Using r2SCAN in VASP, we searched for the biaxial strain in the (001) plane at which the mean nearest-neighbour distance of Si5C3 (Cm) equalled 1.854 Å within 0.001 Å. Runs could be carried out only at -2.4, -1.6, -0.8 and 0 %, so the search was restricted to these settings.

The first run, at 0 %, gave 1.862 Å. At this stage the value was too high. It is known that stretching a crystal usually moves its atoms apart. The search therefore continued with -0.8 %, and the result was 1.854 Å. The value was within the tolerance of the target, which ended the search.